The aim is to find the thickness of a film with (101) faces at which VO2 (P4_2/mnm) reaches a density of states near the Fermi level of 0.232 states/eV per atom, to within 0.006 states/eV per atom. We use PBEsol calculations, run in SIESTA. All calculations start from structures relaxed with r2SCAN. The settings we can compute are limited to 4.8, 7.2, 9.5 and 11.9 Å.

Our first run is at 9.5 Å and gives 0.341 states/eV per atom. The value is too high. With a single run we cannot yet tell the direction, so the next run is at 4.8 Å, which gives 0.235 states/eV per atom. With that, the result is within the tolerance and the search is done.